Finding the biaxial strain in the (11-20) plane that gives MgCdSn2O6 (R3) the wanted strain normal to the plane

The aim here is to find the biaxial strain in the (11-20) plane at which MgCdSn2O6 (R3) has a strain normal to the plane of 0.80 %, within 0.20 %. The calculations use PBE in CP2K. The available runs cover -2.4, -1.2, +1.2 and +2.4 %, and nothing in between or beyond.

The first run, at +2.4 %, gives −1.69 %.

The value so far is too low. Since a crystal that is stretched in a plane usually gets thinner across it, the next setting to try is +1.2 %, which gives −0.85 %.

The last two points, joined by a straight line, hit the target at about −1.2 %. At −1.2 %, the nearest setting on offer, the result is 0.85 %.

That counts as a match for the target, and the search ends here after three runs.

To keep track, the runs above are listed again in the table, in the same order in which they were made.

```
strain (%)  normal strain (%)
2.4                     −1.69
1.2                     −0.85
−1.2                     0.85
```